## Search over biaxial strain in the (010) plane for a given strain normal to the plane of Ir3Te5Se (Cm)

For Ir3Te5Se (Cm), we look for the biaxial strain in the (010) plane at which the strain normal to the plane equals 0.965 % within a tolerance of 0.090 %. The answer is found by running LAK calculations in VASP at several settings. Because runs are possible only at -1.6, -0.8, +0.8 and +1.6 %, any setting outside this list lies beyond what the data set can address.

The first run, at +0.8 %, gives -0.436 %. The result up to here was too low. Given that a crystal that is stretched in a plane usually gets thinner across it, the appropriate next setting was -0.8 %, and it gave 0.452 %.

Drawing a straight line through the two most recent results puts the target at about -1.72 %. The closest setting that can be used is -1.6 %, which gives 0.914 %. The result falls within the tolerance around the target 0.965 %, which ended the search after three runs.